# Searching over the biaxial strain in the (110) plane for a wanted volume per atom of BaSrTi2O6 (Fm-3m)

For BaSrTi2O6 (Fm-3m), we want to find the biaxial strain in the (110) plane at which the volume per atom comes to 12.74 Å³, within 0.01 Å³. We answer this with calculations using rigid-ion Morse in LAMMPS 22 Jul 2025. It helps to know from the start that runs are possible only at 0, +0.5, +1 and +1.5 % and at no setting in between.

The first run, at 0 %, gives 12.46 Å³. Let us use what we know from physics. The current value is too low, and stretching a crystal usually gives it more volume. That points us toward +1 %, and the calculation gives 12.64 Å³. A linear estimate from the last two runs puts the target at about +1.56 %. The nearest setting we can use is +1.5 %, which gives 12.73 Å³. Because this is within the tolerance, the search is finished after three runs.